### A search through crystals that contain oxygen for a given Debye temperature

Which of 11 crystals that contain oxygen has a Debye temperature of 683 K, within 9 K? To find out, the Debye temperature is calculated with SevenNet-0 in SevenNet 0.13.0, one candidate at a time.

Each candidate's volume per atom has been calculated before, and those values are collected below.

| candidate | structure | volume per atom (Å³) |
|---|---|---|
| TiVO4 | Pmc2_1 | 16.91 |
| TiNb3O8 | Cmmm | 11.90 |
| Y4Ti3NiO12 | P-1 | 11.66 |
| ZrTiMn2O6 | R3 | 11.92 |
| LuAlGa2O6 | R3 | 10.48 |
| NaBiO3 | R3c | 13.93 |
| Ba8ZrHfO12 | R-3 | 19.09 |
| Sn2Sb2O7 | Fd-3m | 13.62 |
| NbAlO4 | Pbcn | 10.39 |
| Sc2SnPbO6 | R3 | 13.49 |
| CaSnO3 | cubic perovskite | 13.45 |

For crystals that contain oxygen, previous calculations show that those with a larger volume per atom usually have a lower Debye temperature, and the search makes use of this trend. The search starts with Sn2Sb2O7, which gives 439 K. That is too low, so the next candidate should have a smaller volume per atom: LuAlGa2O6, with 10.48 Å³. It gives 501 K. Since the value is below the target, the search moves to a crystal with a smaller volume per atom, namely NbAlO4 (10.39 Å³), which gives 677 K. That falls inside the tolerance, so this is the crystal the search set out to find.